For LiCoSeO (R3m), the pressure giving a mean nearest-neighbour distance of 2.0533 Å within 0.0010 Å is located with PBEsol calculations in VASP 6.6.1. Only 0, 1.5, 3, 4.5 and 6 GPa are supported as settings for new runs.

The first run, at 1.5 GPa, gives 2.0716 Å. It is known that pressure usually brings the atoms closer together. With the current value too high, 4.5 GPa was therefore chosen next, and 2.0589 Å was obtained. Linear estimation from the last two runs gives about 5.8 GPa. The run is made at 6 GPa, the closest available, with the result 2.0528 Å. With this, 2.0533 Å is matched within the tolerance after three runs, and the search is closed.